The task is to find, among 8 crystals of space group Immm, a crystal whose Young's modulus is 557.9 GPa to within 6.0 GPa. I run PBE calculations in VASP 6.6.1 for one candidate after another. I start from the volume per atom of each candidate, known from earlier calculations:

\begin{tabular}{lr}
\hline
candidate & volume per atom (Å³) \\
\hline
Al2InN3 & 10.1 \\
Sc2GaN3 & 11.0 \\
Pb5SeS4 & 27.7 \\
Sc2BiN3 & 13.4 \\
Sc2InN3 & 12.0 \\
ZrTi2N3 & 10.5 \\
Sc2AlN3 & 10.6 \\
HfTiB4 & 9.3 \\
\hline
\end{tabular}

I choose the next candidate using a trend from earlier results: in crystals of space group Immm, a larger volume per atom mostly comes with a lower Young's modulus.

First I calculate ZrTi2N3, which gives 399.9 GPa. To bring the value up, I go to a crystal with a smaller volume per atom: HfTiB4 (9.3 Å³). It gives 556.6 GPa. So this is the crystal the search was after, and I stop here.